### Finding the pressure that gives TaNb6N7 (R-3) a desired density

The aim here is to find the pressure at which TaNb6N7 (R-3) has a density of 9.515 g/cm³ to within 0.010 g/cm³. We address this with PBEsol in the unnamed plane-wave code. Runs are available at 0, 3, 6 and 9 GPa and at no other settings.

The first run, at 0 GPa, gives 9.433 g/cm³. The value so far is too low. Since pressure raises the density, the next run moved to 3 GPa, which gave 9.517 g/cm³. The result falls within the tolerance, so this setting is the one we keep.